For Ga2In2SbAs2P (C2), we look for the pressure that gives a density of 5.79 g/cm³, to within 0.02 g/cm³. Each run is a PBEsol calculation in GPAW. Only the settings 0, 2, 4 and 6 GPa are open to calculation, and no values in between can be tried.

At 0 GPa, the starting point, the result is 5.35 g/cm³. So far the value is too low. Physics gives a clear hint here: pressure raises the density. Following that hint, we move to 2 GPa and obtain 5.51 g/cm³. Drawing a straight line through the last two results, we expect the target at roughly 5.5 GPa. We run at 6 GPa, the closest available setting, and obtain 5.80 g/cm³. This is within the tolerance, and the search ends here after three runs.